# Searching crystals that contain lithium for a given volume per atom

Which of these 10 crystals that contain lithium has a volume per atom of 21.5 Å³, within 0.5 Å³? We'll check them one by one, using PBEsol in Quantum ESPRESSO.

Here's the mean atomic mass of each candidate. That part is known already.

```json
[
  {"candidate": "Li3ClO", "structure": "Pm-3m", "mean atomic mass (u)": 14},
  {"candidate": "LiCl", "structure": "zinc blende", "mean atomic mass (u)": 21},
  {"candidate": "Ca3Li", "structure": "Cu3Au type", "mean atomic mass (u)": 32},
  {"candidate": "Li8SeO3", "structure": "Pm-3m", "mean atomic mass (u)": 15},
  {"candidate": "RbLiBrF", "structure": "R3m", "mean atomic mass (u)": 48},
  {"candidate": "Li2TaVO6", "structure": "R-3", "mean atomic mass (u)": 34},
  {"candidate": "LiInC", "structure": "half-Heusler", "mean atomic mass (u)": 45},
  {"candidate": "Li2NbSe2", "structure": "P-4m2", "mean atomic mass (u)": 53},
  {"candidate": "Li8VO6", "structure": "R-3", "mean atomic mass (u)": 13},
  {"candidate": "Li6I3N", "structure": "P-3m1", "mean atomic mass (u)": 44}
]
```

For crystals that contain lithium, a higher mean atomic mass mostly goes with a larger volume per atom. That is what earlier results show. So it guides our choice. The first run is Li6I3N, and it gives 19.3 Å³. The value is too low, so we move to a higher mean atomic mass. We take RbLiBrF (48 u) and get 21.8 Å³. So this is the crystal we were looking for.